# Matching a target net spin moment per atom within crystals that contain palladium

Which of 13 crystals that contain palladium reaches a net spin moment per atom of 2.2 μB? A deviation of up to 0.1 μB is accepted. The candidates are calculated one after the other, using PBEsol in FLEUR MaX-R8.1.

The density of states near the Fermi level of each candidate is known from earlier calculations. The values are listed below.

| candidate | structure | DOS within 0.2 eV of the Fermi level (states/eV per atom) |
|---|---|---|
| MnFeNi4Pd2 | P4/mmm | 0.7 |
| Ni2Pd | P-3m1 | 1.7 |
| Mn2CoPd | P4/mmm | 0.6 |
| MnCoCu3Pd3 | P-4m2 | 1.1 |
| Co6PdRu | Pmm2 | 1.1 |
| CoPd | Cmmm | 1.0 |
| Co6NiPd | Pmm2 | 1.0 |
| NiPdPt | P3m1 | 1.6 |
| FeCoPd | P3m1 | 1.2 |
| Fe2Ni3Pd2Pt | Pmm2 | 0.8 |
| CoNiPd2 | P-6m2 | 1.3 |
| Ni2PdPt | Pmmm | 1.5 |
| AlNi6Pd | P4/mmm | 1.3 |

Guide for the search: earlier results for crystals that contain palladium. In these, the net spin moment per atom is mostly smaller where the density of states near the Fermi level is higher.

The search starts with Ni2Pd. The calculated net spin moment per atom is 0.6 μB.

The result falls short. The search moves to a lower density of states near the Fermi level. The candidate is Mn2CoPd, at 0.6 states/eV per atom. The result is 2.2 μB.

The tolerance is met. This crystal is the result of the search.